Goal for TiVSi4 (Amm2): find the strain along [001] under uniaxial stress at which its transverse strain reaches −0.3 %, within 0.1 %. We calculate this with PET-OMat-S in UPET 0.3.1. The available settings are limited to -3, -1.5, +1.5 and +3 %, and the answer must be sought among these.

The first run, at +3 %, gives −0.6 %. The value so far is too low. Since a crystal that is stretched in one direction usually shrinks across it, the next run uses −1.5 %, which gives 0.3 %. From a straight line through the two latest results, the target should be near +1.5 %. At +1.5 %, the closest option, the result is −0.3 %. Close enough to −0.3 %, so we're done.